This part of the work searches over biaxial strain in the (0001) plane for La2Te2S (R-3m) until its effective electron mass matches 0.56 mₑ to within 0.02 mₑ, using TASK calculations in VASP 6.6.1. All geometries come from an earlier relaxation with HSE06+D3. Only -3, -1.5, 0, +1.5 and +3 % are open to us as settings for the runs.

Starting from 0 %, we get 0.69 mₑ. Since the value is too high and one run can't show the direction, we checked +3 % as well, which gives 0.88 mₑ. From the last two points, a straight line hits the target at roughly -2.1 %. The closest setting on offer is -1.5 %, with a result of 0.62 mₑ. Drawing a straight line through the last two results puts the target near -2.5 %. We ran the closest available setting, -3 %, and got 0.56 mₑ. This is close enough to the target of 0.56 mₑ, and we stop after four runs.